Here there are 10 crystals that contain indium, and the goal is the one whose volume per atom comes to 15.1 Å³, within 0.4 Å³. Each candidate is calculated separately with PBE, using VASP 6.6.1.

The table below gives the mean atomic mass, which we already have for each candidate.

| candidate | structure | mean atomic mass (u) |
|---|---|---|
| GaInPdSe2 | P3m1 | 90 |
| AlIn2 | I4/mcm | 86 |
| Zn2InO | P-6m2 | 65 |
| ZrIn2Te2 | P-3m1 | 115 |
| InAs | rock salt | 95 |
| InSe2 | P1 | 91 |
| InSe3 | Cu3Au type | 88 |
| AlIn3N2 | P6/mmm | 67 |
| InRu3 | R-3c | 105 |
| In6O | P-31m | 101 |

Among earlier results for crystals that contain indium, those with a higher mean atomic mass mostly have a larger volume per atom, so that is what guides the choice here.

1. First up is InRu3, which gives 15.9 Å³.
2. We're above the target, so we pick In6O, whose mean atomic mass of 101 u is lower. That gives 25.1 Å³.
3. The rule of thumb let us down with In6O, whose result moved away from the target. The mean atomic mass is only part of the picture, and we continue. We're above the target, so we pick Zn2InO, whose mean atomic mass of 65 u is lower. That gives 15.3 Å³.

That settles it: this crystal is the one we were looking for.